Computational screening of crystals that contain selenium by density

We seek, among 9 crystals that contain selenium, a crystal whose density equals 4.26 g/cm³ to within 0.20 g/cm³. Each candidate is computed in turn with PBEsol in VASP. The table below lists the known mean atomic mass of every candidate.

\begin{tabular}{lrr}
\hline
candidate & structure & mean atomic mass (u) \\
\hline
Ir3Se8 & R-3 & 109.9 \\
HfSnSe4 & P-4m2 & 102.2 \\
Ge2SnSe3 & P3m1 & 83.5 \\
Zn3CdTe2SeS & Cm & 84.3 \\
CdAg2GeSe4 & I-42m & 89.6 \\
Hg2SeS & P4/nmm & 128.1 \\
Zr2Sn2SeS7 & Cm & 60.3 \\
GaSbSe3 & Cc & 85.7 \\
AuBiSe2 & P3m1 & 141.0 \\
\hline
\end{tabular}

Among crystals that contain selenium, a higher mean atomic mass has mostly gone with a higher density in earlier results. The choice of candidates follows this trend. The calculation for Hg2SeS comes first and returns 9.79 g/cm³. Next is Ge2SnSe3, whose mean atomic mass of 83.5 u is lower. Its result is 5.95 g/cm³. Following a straight line through the last two results points to a mean atomic mass of roughly 63.9 u. The nearest candidate, Zr2Sn2SeS7 with 60.3 u, gives 4.28 g/cm³. Since this agrees with the target of 4.26 g/cm³, the search ends with this crystal.